Using VASP with PBE, we calculate the maximum zone-centre phonon frequency without LO shift of 11 crystals that contain mercury one at a time, until one reaches 366.6 cm⁻¹ within 6.0 cm⁻¹.

The table below lists the mean atomic mass of each candidate, which is already known.

```
candidate	mean atomic mass (u)
Zn2Hg2SeS3 (Pm)	88
CdCo2Hg (Heusler)	108
Hg3TeS2 (P3m1)	132
Hg5Te3Se2 (Imm2)	154
MgCd2HgS4 (Amm2)	72
MgZn2HgS4 (P3m1)	60
CdHgTeSe (Pmm2)	130
Zn2Hg2SeS3 (P3m1)	88
HgZnTe2 (P3m1)	130
HgPbSe2 (P3m1)	141
ScHgGe (half-Heusler)	106
```

Among crystals that contain mercury, a higher mean atomic mass has mostly gone together with a lower maximum zone-centre phonon frequency without LO shift in earlier results. This helps us decide which candidate to try next.

We start the search with MgCd2HgS4 and obtain 309.5 cm⁻¹.

This is too low, so we turn to a crystal with a lower mean atomic mass: MgZn2HgS4, whose mean atomic mass is 60 u. It gives 368.0 cm⁻¹.

The result lies within the tolerance, which makes this the crystal sought. No further candidates need to be checked.